Tuning the mean nearest-neighbour distance of BaBiO3 (C2/m) by biaxial strain in the (001) plane

Which biaxial strain in the (001) plane brings the mean nearest-neighbour distance of BaBiO3 (C2/m) to 2.254 Å, within 0.001 Å? PET-OMAD-S calculations in UPET are made at several settings to find out. The available settings are limited to -1.5, 0, +1.5 and +3 %.

Starting at 0 % gives a value of 2.260 Å.

It is known that stretching a crystal usually moves its atoms apart. The value so far being too high, -1.5 % was chosen next and gave 2.254 Å. This is within the tolerance. The search ends after two runs.